**Crystals that contain zirconium: search for a prescribed mean nearest-neighbour distance**

This section describes a search among 10 crystals that contain zirconium for one whose mean nearest-neighbour distance equals 2.89 Å, within 0.03 Å. Each candidate is calculated individually with PET-OMat-S in UPET. For all candidates, the mean atomic mass is available in advance. The values are as follows.

```
candidate            mean atomic mass (u)
ZrCr2 (cubic Laves)                 65.07
Zr2HfO6 (Immm)                      50.77
ZrV2MoSi4 (Pmm2)                    50.17
ZrNb3N4 (Pmm2)                      53.25
ZrGa8 (I4/mmm)                      72.11
ZrCo6Ge6 (P6/mmm)                   67.74
ZrHfTaNbO8 (Cmm2)                   55.96
ZrPt (CsCl type)                   143.15
ZrSi (NiAs type)                    59.65
ZrHfO4 (Cmmm)                       55.62
```

In earlier results for crystals that contain zirconium, those with a higher mean atomic mass have mostly shown a larger mean nearest-neighbour distance. The search makes use of this relation when selecting candidates.

Starting with ZrHfTaNbO8, the result obtained is 2.05 Å. As the result is too low, a candidate with a higher mean atomic mass is taken next. For ZrPt (143.15 u), the calculation gives 2.91 Å. This crystal meets the criterion, and no further candidates need to be examined.